Question: which of 12 crystals that contain carbon has a Young's modulus of 362.03 GPa, within 10.00 GPa? Young's modulus was calculated one candidate at a time with PET-OMat-S in UPET. The table lists the formation energy for each candidate, from previous calculations.

| candidate | structure | formation energy (eV/atom) |
|---|---|---|
| Si3Sn2C | P3m1 | 0.363 |
| TaVCN | P-6 | −0.583 |
| NbWMo2Si2C2 | P3m1 | −0.154 |
| HfTa3C4 | C2/m | −0.760 |
| Zr5C2N3 | R-3m | −1.498 |
| ZrNb2CN2 | P3m1 | −1.034 |
| Nb3CN2 | Amm2 | −0.783 |
| Cs4CuRhC4 | P-3m1 | 0.155 |
| Al3Ga5C6 | Pm | 0.279 |
| Si6Sn5C | Cm | 0.272 |
| ZrSi7C8 | P3m1 | −0.143 |
| AlFe3C | Pm-3m | −0.200 |

Among crystals that contain carbon, a higher formation energy has mostly gone with a lower Young's modulus in earlier results, so the search uses that. Al3Ga5C6 first: 235.80 GPa. The result is too low. AlFe3C, whose formation energy is −0.200 eV/atom and so lower, gives 326.70 GPa. From a straight-line estimate the target should lie at a formation energy of about −0.386 eV/atom. Next is TaVCN (−0.583 eV/atom), giving 340.18 GPa. A linear estimate through the last two runs gives about −1.204 eV/atom in formation energy. The closest candidate not yet run is ZrNb2CN2, at −1.034 eV/atom. It gives 342.79 GPa. Too low. Moving to a lower formation energy, I ran Zr5C2N3 (formation energy −1.498 eV/atom) and got 358.30 GPa. This crystal meets the target within the tolerance. Total: five runs.